At which pressure does the mean nearest-neighbour distance of ReMoSe3S (P3m1) come to 2.470 Å, within 0.001 Å? Calculations with PBE+D3(BJ) in GPAW 26.7.0 are used to answer this. Calculations are available only at the following settings: 0, 1, 2 and 4 GPa.

The search begins at 4 GPa, which gives 2.464 Å.

Because pressure usually brings the atoms closer together, a value that is too low points the search towards 2 GPa, where the result is 2.470 Å.

As this falls within the tolerance, the search is complete.